Among 12 crystals of three elements, a crystal with a band gap of 3.771 eV, within 0.100 eV, was sought by calculating the band gap of one candidate after another with AM05 in Quantum ESPRESSO. Before the calculations, the structures were relaxed with r2SCAN.

The table below gives the known mean atomic mass of every candidate.

```
candidate	mean atomic mass (u)
Y2AlN3 (Immm)	41
BaGe6N8 (Imm2)	46
AuPdSn8 (C222)	125
Ta2MoO8 (Cmm2)	53
InAlN2 (Pna2_1)	42
GaInSe3 (R32)	84
CsIO3 (R3m)	62
MgCN2 (R-3m)	16
YMgAg (P-62m)	74
TaSiGe (F222)	94
Hf3TiO8 (C222)	59
NaAgO (I4/mmm)	49
```

Earlier results for crystals of three elements show that those with a higher mean atomic mass mostly have a smaller band gap, and this trend guided the choice. The initial candidate, Ta2MoO8, has a calculated band gap of 1.322 eV. Since the value falls short of the target, the next candidate is MgCN2, whose mean atomic mass is lower at 16 u. Its result is 3.746 eV. This crystal is therefore the one that was sought, and the search ended there.